Using optB88-vdW in CP2K, I search for the strain along [1-100] under uniaxial stress at which the minimum direct gap of WS2 (R3m) equals 1.89 eV, within 0.01 eV. The settings at which I am able to carry out runs are -2.4, -1.6, -0.8 and 0 %.

My first run is at 0 %. The result is 1.85 eV. My first run used a setting at the end of the range, and its value came out too low. Only settings on one side remain, so I try -0.8 % next, which gives 1.89 eV. That meets the tolerance, and the search is complete.